PBE calculations in VASP are used to find the biaxial strain in the (10-10) plane at which YScAl2O6 (P-3m1) has a volume per atom of 11.42 Å³, to within 0.01 Å³. Calculations can be done at -0.5, 0, +0.5 and +1 % only.

Initial setting 0 % gives 11.30 Å³. So far the result is too low. Because stretching a crystal usually gives it more volume, the search moves to +0.5 %. The result there is 11.36 Å³. A straight line through the last two runs reaches the target at about +1.00 %. Nearest available setting: +1 %, giving 11.42 Å³. That is near enough to 11.42 Å³, so the search ends after three runs.

The full set of runs follows, in order of execution.

| strain (%) | volume per atom (Å³) |
|---|---|
| 0 | 11.30 |
| 0.5 | 11.36 |
| 1 | 11.42 |